The aim here is to find the biaxial strain in the (0001) plane at which GaInTeSe (R3m) has a density of 5.705 g/cm³, give or take 0.010 g/cm³, using calculations with LDA in CP2K 2026.2. The calculations can only be run at a fixed set of settings, however: -3, -2, -1 and 0 %.

We begin at 0 %, which yields 5.642 g/cm³. At this point the value is too low. It is well established that stretching a crystal usually lowers its density, so −2 % is the sensible next step. It gives 5.767 g/cm³. A linear estimate from the last two runs points to roughly −1.0 %, so the next run is at −1 %, the nearest available, giving 5.704 g/cm³. That is within the tolerance, so the search stops here.

The table that follows brings together every run mentioned so far, in the order in which it was made.

<table>
<tr><th>strain (%)</th><th>density (g/cm³)</th></tr>
<tr><td>0</td><td>5.642</td></tr>
<tr><td>−2</td><td>5.767</td></tr>
<tr><td>−1</td><td>5.704</td></tr>
</table>